At what strain along [110] under uniaxial stress does the uniaxial stress of NbAl3 (I4/mmm) reach 6.117 GPa, to within 0.600 GPa? This question is addressed here by calculations with PBEsol in VASP. The set of settings at which calculations were possible is limited to -2, -1, +1 and +2 %.

The search begins at −1 %, where the value obtained is −3.268 GPa.
The search has so far produced a value that is too low. As more stretching needs more tensile stress, the next run is made at +1 %, which returns 2.995 GPa.
On a linear estimate from the last two points, the target should be reached at roughly +2.0 %. At +2 %, the nearest setting available, the calculation gives 5.740 GPa.
Since this agrees with the target of 6.117 GPa to within the tolerance, the search concludes after three runs.